We search 11 crystals of four elements for one with an effective electron mass of 0.366 mₑ within 0.020 mₑ, calculating the effective electron mass with PBE+D3(BJ) in VASP for one candidate at a time. We use crystal structures that were previously relaxed with PBE. For each candidate, the minimum direct gap is known from earlier calculations and appears in the table below.

| candidate | minimum direct gap (eV) |
|---|---|
| CsRbSn2Br6 (P4/mmm) | 0.7 |
| RbLuSO (R3m) | 2.1 |
| CsRbPb2Br6 (P4/mmm) | 1.8 |
| CsRbGe2Br6 (P4/mmm) | 0.7 |
| Al5Sb2As2P (Cm) | 1.2 |
| Al2Ga2InAs5 (Cm) | 0.5 |
| Na4GeCS6 (Cm) | 1.4 |
| LaLuAl2O6 (I-42m) | 3.9 |
| NaBiSeS (Pmn2_1) | 1.0 |
| Cs2GaAgCl6 (P-3m1) | 2.3 |
| MgZnIn4O8 (F-43m) | 1.5 |

In earlier results for crystals of four elements, the effective electron mass is mostly larger where the minimum direct gap is larger. This guides which candidate we examine next.

The first candidate, Al2Ga2InAs5, gives 0.039 mₑ. The value falls short of the target, and we choose Al5Sb2As2P, whose minimum direct gap is larger at 1.2 eV. It gives 0.364 mₑ. This crystal meets the requirement, and no further candidates need checking.